For 8 crystals of space group P6_3mc that contain carbon, the question is which one has a volume per atom of 10.66 Å³, give or take 0.06 Å³. The volume per atom of each candidate is calculated in turn with revPBE in SIESTA. The mean atomic mass is already known for every candidate and is listed below.

| candidate | mean atomic mass (u) |
|---|---|
| NbSiC2 | 36 |
| HfSiC2 | 58 |
| TaSiC2 | 58 |
| ZrSiC2 | 36 |
| TaGaC2 | 69 |
| VGaC2 | 36 |
| SiC | 20 |
| TiSiC2 | 25 |

Guided by earlier results for crystals of space group P6_3mc that contain carbon, the search assumes that a higher mean atomic mass mostly means a larger volume per atom.

First in line is TaSiC2, with a volume per atom of 12.61 Å³. The result exceeds the target. Moving to a lower mean atomic mass, the next candidate is TiSiC2 (25 u), which gives 12.09 Å³. Too high. The search turns to SiC, whose mean atomic mass of 20 u is lower, and finds 10.66 Å³. This crystal is the one that was looked for, found after three runs.